### Tuning the mean nearest-neighbour distance of V3Mn3Sn2 (Pm) through the pressure

I looked for the pressure at which V3Mn3Sn2 (Pm) has a mean nearest-neighbour distance of 2.491 Å, within 0.001 Å. The runs used MACE-MPA-0 in MACE 0.3.16. The calculations can only be done at 0, 2.5, 5 and 7.5 GPa, so those are the values to pick from.

I began with a run at 7.5 GPa. It came out at 2.486 Å. The value is too low. From physics, pressure usually brings the atoms closer together. So the next run uses 2.5 GPa. The result is 2.497 Å. Drawing a straight line through the last two points gives about 5.2 GPa. The closest I could run was 5 GPa, which gave 2.491 Å. This lies within the tolerance of the target. The search took three runs.